WMoN2 (C2/m): adjusting strain along [010] under uniaxial stress to reach a given volume per atom

We looked for the strain along [010] under uniaxial stress that brings the volume per atom of WMoN2 (C2/m) to 9.897 Å³ (tolerance 0.004 Å³), calculating with MACE-MPA-0 in MACE 0.3.16. The settings open to us are limited to -1, -0.5, 0, +0.5 and +1 %.

At -0.5 % the result is 9.916 Å³. Stretching a crystal usually gives it more volume, as is well established. With the value too high, the search moves to -1 % and obtains 9.895 Å³. Close enough to 9.897 Å³, so the search is complete.